MACE-MPA-0+D3(BJ) calculations in MACE are run on 12 crystals of space group P4/mmm, one at a time, until one shows a bulk modulus of 155.56 GPa within 7.00 GPa.

Known volumes per atom from earlier calculations, one per candidate:

| candidate | volume per atom (Å³) |
|---|---|
| CaSn3Se2S2 | 25.29 |
| CaSn3SeS3 | 24.64 |
| Cs2TaNbO6 | 14.21 |
| ZrAl2PbO6 | 10.31 |
| K4NiPtH4 | 19.61 |
| HfAl2SnO6 | 10.16 |
| CsZr2BiO6 | 14.81 |
| Ba2ScTaO6 | 14.15 |
| CsPbBr2Cl | 40.14 |
| CsSnBr2Cl | 37.32 |
| Sr2HfTiO6 | 13.04 |
| LaScAl2O6 | 10.15 |

Earlier results for crystals of space group P4/mmm show that those with a larger volume per atom mostly have a lower bulk modulus. This guides the choice.

The first calculation, for CaSn3SeS3, gives a bulk modulus of 57.90 GPa. The result lies below the target. A crystal with a smaller volume per atom comes next, ZrAl2PbO6 (10.31 Å³), and gives 179.67 GPa. A straight line through the two latest results reaches the target at a volume per atom near 13.15 Å³. Sr2HfTiO6 has the closest volume per atom of the remaining crystals, 13.04 Å³, and yields 174.63 GPa. The value is too high. Moving to a larger volume per atom, we take CsZr2BiO6, whose volume per atom is 14.81 Å³, and obtain 155.98 GPa. This is the crystal the search was looking for. It took four runs.